Calculations with r2SCAN, carried out in VASP 6.6.1, were used to determine the biaxial strain in the (001) plane at which the in-plane stress of TiCo (CsCl type) equals 4.575 GPa within 0.500 GPa. The search is restricted to the computed settings, namely -1.5, -0.75, +0.75 and +1.5 %.

A first calculation at −0.75 % gives −2.362 GPa. As more stretching needs more tensile stress, and the value obtained so far was too low, the search continued with +1.5 %. The result was 4.396 GPa. This is within the tolerance, and the search ends here.